# Selecting one of the crystals of space group P2_1/m by its density

The search looks among 14 crystals of space group P2_1/m for one with a density of 4.32 g/cm³, to within 0.30 g/cm³. Candidates are calculated one after the other with MACE-MPA-0 in MACE.

Already available for all candidates is the mean atomic mass, listed here:

| candidate | mean atomic mass (u) |
|---|---|
| Si2GeP4 | 36.1 |
| ZrTa3C4 | 85.3 |
| PdIrSi2 | 88.7 |
| SiSn2C | 69.4 |
| WMoO6 | 47.0 |
| Ti2CoPtSi2 | 67.7 |
| Si3Sn | 50.7 |
| CuAg | 85.7 |
| Co5AgPd | 72.7 |
| ZrHfS4 | 66.3 |
| CoNiRu | 72.9 |
| SiGe | 50.4 |
| Ti2TaNbMo4 | 94.2 |
| HfGe2N4 | 54.3 |

In earlier results for crystals of space group P2_1/m, mean atomic mass and density have mostly risen together, a higher mean atomic mass going with a higher density. This helps decide which candidate to try. The calculation for CuAg, the first candidate, gives 9.41 g/cm³. That is too high, so a crystal with a lower mean atomic mass comes next: Si3Sn, whose mean atomic mass is 50.7 u. It gives 3.57 g/cm³. Joining the last two results with a straight line points to a mean atomic mass of roughly 55.2 u. Of those left, HfGe2N4, at 54.3 u, is nearest. It gives 6.54 g/cm³. The search ended without a match. Judging by the results so far and the rule that guided the search, the wanted crystal should have a mean atomic mass between 50.7 u and 54.3 u, but none of the untried candidates falls in that range. The closest result was that of Si3Sn, at 3.57 g/cm³.